Finding the pressure that gives LaCuS2 (P2_1/c) the wanted band gap

Here we search for the pressure that gives LaCuS2 (P2_1/c) a band gap of 1.525 eV, within 0.009 eV. Each run is a calculation with r2SCAN in GPAW. A different method, PBEsol, was used earlier to relax the crystal structures. For this question, the runs are limited to 0, 4, 8 and 16 GPa. Other settings cannot be computed here.

At 4 GPa, the first calculation gives 1.503 eV. That is too low, and one run alone does not tell us which way to go, so we make a second run at 8 GPa. It gives 1.409 eV.

The last step went the wrong way, so the next run is at 0 GPa, on the other side. It gives 1.550 eV. Between 0 GPa and 4 GPa there are no other settings to try, and the target of 1.525 eV falls between their results. Neither result is within the tolerance, though. The best we have is 4 GPa, at 1.503 eV. A straight-line estimate puts the target at about 2.1 GPa.